### Screening crystals that contain aluminium for a target effective hole mass

Target: an effective hole mass of 0.62 mₑ, within 0.07 mₑ, among 13 crystals that contain aluminium. Each candidate is calculated in turn using PBE in VASP. For each candidate, the minimum direct gap from earlier calculations is as follows.

```
candidate,structure,minimum direct gap (eV)
Al2In2AsP3,R3m,1.23
AlGaSeO6,P-42_1m,0.53
AlGa5As5P,Pm,0.55
GaAlN2,R3m,2.52
Sc2AlInN4,Cmmm,0.93
Al6Sb2As3P,P3m1,0.36
AlGa4N5,Cm,1.96
YTaNbAlO8,P2,3.52
La2YAl3O9,Cmmm,3.50
MgAl2SnO6,R32,1.52
Al2Ga3In3P8,P3m1,0.81
Sc4AlGa3N8,P-4,2.67
Y2AlGaN4,Pmm2,1.29
```

In crystals that contain aluminium, as earlier results show, a larger effective hole mass mostly accompanies a larger minimum direct gap. The search uses this as a guide. Starting with Sc4AlGa3N8, the calculated effective hole mass is 3.92 mₑ. That is too high. The next candidate has a smaller minimum direct gap: Al6Sb2As3P (0.36 eV), which gives 0.26 mₑ. By a linear estimate, the target corresponds to a minimum direct gap of about 0.59 eV. Of the remaining candidates, AlGa5As5P is closest at 0.55 eV. Its result is 0.09 mₑ. AlGa5As5P runs against the expected trend and moves away from the target. Other factors besides the minimum direct gap play a part. The search continues. As the value is below the target, Sc2AlInN4 is chosen next for its larger minimum direct gap of 0.93 eV. It yields 0.29 mₑ. Drawing a straight line through the last two points gives a minimum direct gap of roughly 1.56 eV. Nearest among the rest is MgAl2SnO6 (1.52 eV), yielding 0.63 mₑ. This crystal is the one sought, and the search ends.